The search covers 13 crystals that contain tellurium. Target: an effective hole mass of 0.508 mₑ, tolerance 0.010 mₑ. Each candidate is calculated separately with PBEsol in VASP.

Candidate band gaps from earlier calculations are tabulated below.

| candidate | band gap (eV) |
|---|---|
| Zn2AlAuTe4 (I-42m) | 0.736 |
| GaCu2BTe4 (I-4) | 0.748 |
| ZnCd3Te4 (P3m1) | 0.657 |
| NaLi3Te2 (Pn-3m) | 2.520 |
| AgBiTe2 (R3m) | 0.340 |
| CaZnHgTe3 (P3m1) | 0.404 |
| Zn2Cd2TeSe3 (Pm) | 0.683 |
| Mg3TeSe2 (P3m1) | 1.581 |
| Mg3HgTe3S (Pmm2) | 1.071 |
| Al3CuAs2Te2 (P-4m2) | 0.752 |
| Mg2Cd3TeS4 (I-4m2) | 0.856 |
| ZnBeCdTe3 (P3m1) | 1.154 |
| Ca2Mg4Te3S3 (C2/m) | 1.378 |

Earlier results for crystals that contain tellurium show that a larger band gap mostly goes with a larger effective hole mass. This guides the choice among crystals that contain tellurium. Starting with Zn2Cd2TeSe3, the calculated effective hole mass is 0.187 mₑ. To raise the value, a crystal with a larger band gap is taken: NaLi3Te2, at 2.520 eV. Its result is 0.510 mₑ. This crystal meets the target of 0.508 mₑ within tolerance. The search ends after two runs.